We search 11 crystals of space group C2/m for a density of 5.349 g/cm³, with a tolerance of 0.200 g/cm³, calculating one candidate at a time with PBE in CP2K 2026.2.

Each candidate is listed below together with its mean atomic mass, which is known in advance.

| candidate | mean atomic mass (u) |
|---|---|
| CaZrPd4P4 | 68.1 |
| NaNiO2 | 28.4 |
| FeCoW4B4 | 89.3 |
| VW3Si8 | 68.9 |
| La4Y2O9 | 58.5 |
| Sr2ZrNbO6 | 45.5 |
| La4C2N5 | 59.1 |
| YGaInN3 | 52.6 |
| Pd4SiGe | 87.7 |
| FeMoB8 | 23.8 |
| InCuSe2 | 84.1 |

To guide the choice, we rely on earlier results for crystals of space group C2/m: where the mean atomic mass is higher, the density is mostly higher as well.

The first candidate is Pd4SiGe, whose density comes out at 8.845 g/cm³.

The result is above the target, so we move to a crystal with a lower mean atomic mass. We choose La4C2N5 (59.1 u), which gives 6.613 g/cm³.

A straight line through the last two results puts the target at a mean atomic mass of about 42.9 u. Of the remaining candidates, Sr2ZrNbO6 comes nearest (45.5 u), and it gives 5.419 g/cm³.

This crystal meets the requirement, so no further candidates need to be checked.